# On the strain along [010] under uniaxial stress required for a given volume per atom in TaSbO5 (Amm2)

The aim is to find the strain along [010] under uniaxial stress at which TaSbO5 (Amm2) has a volume per atom of 13.637 Å³, to within 0.008 Å³. Calculations were carried out with PBEsol in VASP 6.6.1. Calculations are available only at -2.4, -1.6, -0.8 and 0 %.

The value obtained at -0.8 %, the starting point, is 13.753 Å³.

The result up to this point is too high. Given that stretching a crystal usually gives it more volume, the setting -1.6 % is taken next, and it gives 13.698 Å³.

A straight line through the last two runs reaches the target at about -2.49 %. The nearest available setting, -2.4 %, gives 13.643 Å³.

As this lies within the tolerance around the target value, 13.637 Å³, the search stops here after three runs.